Searching crystals of space group R-3 for a target mean nearest-neighbour distance

Using VASP with rev-vdW-DF2, we calculate the mean nearest-neighbour distance of 14 crystals of space group R-3, one at a time, looking for a value of 2.582 Å within 0.040 Å. For every candidate, the mean atomic mass is already known and is given in the following table.

| candidate | mean atomic mass (u) |
|---|---|
| VBr3 | 73 |
| FeBr3 | 74 |
| FeCl3 | 41 |
| LiCoPO4 | 23 |
| CrGeTe3 | 101 |
| Sn2H2O3 | 41 |
| NiBr3 | 75 |
| Ge2O3 | 39 |
| AsI3 | 114 |
| MgGeO3 | 29 |
| CrSiS3 | 35 |
| Si3SnO6 | 30 |
| AgBiP2Se6 | 85 |
| GeBiTe3 | 133 |

For crystals of space group R-3, previous calculations suggest that the mean atomic mass and the mean nearest-neighbour distance tend to rise together. We choose the next candidate on that basis.

Our first candidate, LiCoPO4, gives 1.654 Å.

The value lies below the target, and the next choice is therefore AsI3, with a higher mean atomic mass of 114 u. Its result is 2.839 Å.

From a straight line through the two most recent results, we need a mean atomic mass of about 94 u. CrGeTe3, with 101 u, is the closest of the remaining candidates and gives 2.610 Å.

That is within the tolerance, so the search ends here after three runs.